Calculations with PET-MAD-S 1.6+D3(BJ) in UPET 0.3.1 determine which strain along [1-100] under uniaxial stress brings the transverse strain of WMoSe2S2 (P-3m1) to 0.094 %, within 0.020 %. Runs are possible only at the following settings: -1, -0.5, +0.5 and +1 %.

Starting point: +1 %, with a result of −0.148 %. −0.5 % is chosen next because the value so far is too low and a crystal that is stretched in one direction usually shrinks across it. It gives 0.102 %. That lies within the tolerance, so no further run is needed. Total: two runs.